Among 12 crystals that contain rhenium, the search looks for one with a formation energy of -0.59 eV/atom, within 0.06 eV/atom. Each candidate is calculated separately with SevenNet-l3i5 in SevenNet 0.13.0. Each candidate's mean atomic mass is available in advance and appears in the table below.

```
candidate            mean atomic mass (u)
Zr2Ta2ReW (C2/m)                    152.4
K2ReBr6 (Fm-3m)                      82.6
K2ReCl6 (Fm-3m)                      53.0
Cd2Re2O7 (Fd-3m)                     64.5
AlRe2B2 (Cmmm)                       84.2
MnIn4Ni8Re3 (Pm-3m)                  96.4
LaRe2SiC (Cmcm)                     110.3
Al2Re (CdI2 type)                    80.1
NbReP (Pnma)                        103.4
Ru2Re (Cmcm)                        129.5
Co2ReGe (Heusler)                    94.2
ZrHfRe2Si2 (P-62m)                  116.4
```

Among crystals that contain rhenium, a higher mean atomic mass mostly goes with a higher formation energy, according to earlier results. This guides the choice of candidates. First calculated is Cd2Re2O7. Its formation energy comes out as -1.32 eV/atom. Too low. The next candidate, NbReP, has a higher mean atomic mass of 103.4 u and gives -0.61 eV/atom. The value meets the target -0.59 eV/atom within the tolerance, so this crystal is the result of the search.